## Crystals that contain aluminium: looking for a chosen minimum direct gap

Which of 15 crystals that contain aluminium has a minimum direct gap of 1.83 eV, within 0.20 eV? We calculate the minimum direct gap one candidate at a time with PBE+D3(BJ) in CP2K. Earlier calculations give the mean nearest-neighbour distance of each candidate, listed below.

```json
[
  {"candidate": "AlSb (wurtzite)", "mean nearest-neighbour distance (Å)": 2.6631},
  {"candidate": "AlHO2 (Pmmn)", "mean nearest-neighbour distance (Å)": 1.4317},
  {"candidate": "LiAlSe2 (R3m)", "mean nearest-neighbour distance (Å)": 2.3571},
  {"candidate": "Al2GaN3 (Imm2)", "mean nearest-neighbour distance (Å)": 1.8996},
  {"candidate": "Al2O3 (Ia-3)", "mean nearest-neighbour distance (Å)": 1.8643},
  {"candidate": "AlCuS2 (I-42d)", "mean nearest-neighbour distance (Å)": 2.2660},
  {"candidate": "Al4AsP3 (Amm2)", "mean nearest-neighbour distance (Å)": 2.3728},
  {"candidate": "Al3As2P (I-4m2)", "mean nearest-neighbour distance (Å)": 2.4165},
  {"candidate": "Al2InAs3 (P3m1)", "mean nearest-neighbour distance (Å)": 2.4847},
  {"candidate": "AlIn2P3 (I-4m2)", "mean nearest-neighbour distance (Å)": 2.4639},
  {"candidate": "Al5SbAs4 (I-4m2)", "mean nearest-neighbour distance (Å)": 2.4857},
  {"candidate": "AlInP2 (R3m)", "mean nearest-neighbour distance (Å)": 2.4046},
  {"candidate": "AlAs (Pa-3)", "mean nearest-neighbour distance (Å)": 2.4249},
  {"candidate": "AlBN2 (P-4m2)", "mean nearest-neighbour distance (Å)": 1.7106},
  {"candidate": "AlIn2As3 (P3m1)", "mean nearest-neighbour distance (Å)": 2.5481}
]
```

For crystals that contain aluminium, earlier calculations suggest that the mean nearest-neighbour distance and the minimum direct gap tend to move in opposite directions: a larger mean nearest-neighbour distance mostly means a smaller minimum direct gap. That guides which candidate to try.

To start, we calculate AlHO2 and get 5.10 eV. The result is too high, so the next mean nearest-neighbour distance should be larger. AlCuS2 has 2.2660 Å. It gives 1.76 eV. That matches the target of 1.83 eV, and the search ends after two runs.